The aim here is to find the pressure that gives ScP2S4I (P4/mmm) a volume per atom of 21.870 Å³ within 0.100 Å³. All calculations were done with PBEsol in VASP 6.6.1. Only 0, 1.5, 3, 4.5 and 6 GPa can be used as settings.

I started at 3 GPa, which gives 22.830 Å³.

The value so far is too high. Since pressure lowers the volume per atom, I moved to 6 GPa, which gave 21.850 Å³.

This is within the tolerance of the target, so I stopped the search here.

An interpolation between the runs places exactly 21.870 Å³ at about 5.94 GPa.